This search looks for a Debye temperature of 504.23 K, within 10.00 K, among 12 crystals of four elements. Each candidate is calculated in turn with PET-OMat-S in UPET.

Each candidate is listed with its known mean atomic mass.

```
candidate            mean atomic mass (u)
NiPdSiGe (Pmc2_1)                      66
Zn3Hg2Se3S2 (R3m)                      90
Co2NiSn2S2 (C2/m)                      68
TiTaNbC3 (I4mm)                        60
Ti3Co3SiGe2 (P-62m)                    55
Fe4CoNi5Ru2 (I4mm)                     65
FeNiPtMo (P4mm)                       101
NbAlCN (P4/mmm)                        36
TiMoSi3Ge (Amm2)                       50
TiTa2NbO8 (C2/m)                       53
TaW2CN2 (P3m1)                         98
MnCoNi3Pt3 (P-4m2)                    109
```

Among crystals of four elements, those with a higher mean atomic mass mostly have a lower Debye temperature, according to earlier results. The search uses this trend.

1. Co2NiSn2S2 is calculated first. The result is 336.26 K.
2. The value lies below the target, so we move to a lower mean atomic mass. NbAlCN has 36 u and gives 705.73 K.
3. A linear estimate from the last two results suggests a mean atomic mass near 53 u. The closest remaining candidate is TiTa2NbO8, with 53 u. Its result is 506.37 K.

The target, 504.23 K, is thus met by this crystal. In total the search took three runs.